## Mean nearest-neighbour distance of ZnTe (wurtzite) as a function of strain along [0001] under uniaxial stress

For ZnTe (wurtzite), the strain along [0001] under uniaxial stress is sought at which the mean nearest-neighbour distance equals 2.643 Å to within 0.002 Å. The runs are done with r2SCAN in VASP 6.6.1. The available settings are limited to -3, -2, -1 and 0 %.

A first calculation at 0 % yields 2.646 Å. It is known that stretching a crystal usually moves its atoms apart. The value so far being too high, −2 % was chosen next and gave 2.627 Å. A setting between −2 % and 0 %, −1 %, is tried next because the target lies there. It gives 2.638 Å. The search ends without a match. The target of 2.643 Å lies between the results for −1 % and 0 %, which are adjacent settings. Neither is within the tolerance. The nearer one is 0 %, with 2.646 Å, and linear interpolation puts the target at about −0.4 %.